Using PBE+D4 in CP2K, I searched for the strain along [1-100] under uniaxial stress at which AlBN2 (P3m1) has a mean nearest-neighbour distance of 1.630 Å, with a tolerance of 0.001 Å. Only a fixed set of settings was available for the calculations, namely -2.25, -1.5, -0.75 and 0 %, so the answer has to be one of these.

The search began with a run at -1.5 %, giving 1.635 Å. It is known that stretching a crystal usually moves its atoms apart. As the result up to this point was too high, this pointed towards -2.25 %, which gave 1.630 Å. This is close enough to 1.630 Å to meet the tolerance, and so the search ended.